Adjusting biaxial strain in the (110) plane to reach a chosen band gap in Ba2ZrSnO6 (P4/mmm)

For Ba2ZrSnO6 (P4/mmm), I searched for the biaxial strain in the (110) plane that brings the band gap to 3.16 eV ± 0.03 eV. All runs used PBEsol in VASP. Calculations can be carried out at 0, +1.2, +2.4 and +3.6 % and at no other setting.

Starting point: 0 %, result 3.33 eV. Because the first result was too high at the extreme setting, only one side of the range is left to search. I took +1.2 % next and obtained 3.15 eV.

The result lies within the tolerance of the target, so no further runs are needed. By interpolation between the runs, the value would equal 3.16 eV at about +1.13 %.